**Tuning the mean nearest-neighbour distance of Si5Sn3 (Pm) through the share of Sn replaced by Ge**

The aim is to find the share of Sn replaced by Ge at which Si5Sn3 (Pm) has a mean nearest-neighbour distance of 2.4378 Å, to within 0.0040 Å. The runs use r2SCAN in VASP 6.6.1. Keep in mind that runs are restricted to 0, 33.3, 66.7 and 100 %.

At 100 %, the result is 2.3687 Å. We started at the end of the range, and the result came out too low. That leaves settings on one side only. Next is 66.7 %, which gives 2.3928 Å.

A linear estimate from the last two points puts the target near 5 %. We run the closest available setting, 0 %, and get 2.4394 Å. That matches 2.4378 Å within the tolerance, so no more runs are needed.